# Determination of the biaxial strain in the (0001) plane required for a given minimum direct gap of Al2O3 (R-3c)

We determine the biaxial strain in the (0001) plane for which the minimum direct gap of Al2O3 (R-3c) comes to 8.736 eV, within 0.040 eV, by a sequence of calculations with PBE0@PBE in GPAW. All calculations use structures relaxed beforehand with PBE. At settings other than -1.5, -0.75, 0, +0.75 and +1.5 %, no runs could be done.

The first run, at 0 %, gives 8.389 eV. This value is too low. Since a single run does not indicate in which direction to proceed, a second run is made at +1.5 %. It gives 7.914 eV.

By a linear estimate based on the last two runs, the target lies at about −1.10 %. The next run is therefore at −0.75 %, with the result 8.575 eV. A straight line through the last two runs reaches the target at about −1.30 %. The nearest available setting is −1.5 %, which gives 8.713 eV. This result is close enough to the target of 8.736 eV, so the search stops here, after four runs in total.